For AuSn (NiAs type), which pressure gives a volume per atom of 22.8 Å³? Within 0.1 Å³ is close enough. Calculations with MACE-MPA-0 in MACE will tell. Calculations can be run at 0, 1, 2 and 4 GPa, and at no other setting.

Run one, at 0 GPa, returns 23.8 Å³. The result so far is too high. Physics gives a guide here: pressure lowers the volume per atom. Following it, we choose 1 GPa and obtain 23.5 Å³. Fit a straight line to the last two points. It meets the target at about 3.3 GPa. So the next run is at 4 GPa, the nearest setting, and gives 22.8 Å³. This meets the target of 22.8 Å³. We stop here.